The aim is to determine at which share of Co replaced by Zn the density of states near the Fermi level of YCo5 (P6/mmm) reaches 1.39 states/eV per atom, within 0.01 states/eV per atom. This is addressed with calculations at the PBEsol level in VASP. Calculations are available only at 0, 3.33, 6.67 and 10 %.

Initially, a run is made at 6.67 %. It returns 1.33 states/eV per atom. The value is lower than the target. To establish which way to proceed, a second calculation is performed at 3.33 %, which yields 1.39 states/eV per atom. With this result inside the tolerance, the search is complete after two runs.